The question is at which biaxial strain in the (0001) plane the band gap of NaRhO2 (R-3m) reaches 2.91 eV, to within 0.03 eV. Calculations with GPAW 26.7.0 at the HSE06@PBE level are used to answer it. The crystal structures had previously been relaxed with PBEsol. Calculations are, however, available only at -3, -1.5, 0, +1.5 and +3 %, so the answer must be drawn from these settings alone.

The calculation at 0 % returns 3.08 eV. To learn how the value responds, a second calculation is carried out at +3 %, the first having come out too high. It yields 2.71 eV.

Drawing a straight line through the two most recent results, one expects the target at roughly +1.4 %. At +1.5 %, the nearest available setting, the value is 2.90 eV. With the target met to within the tolerance, nothing further is required.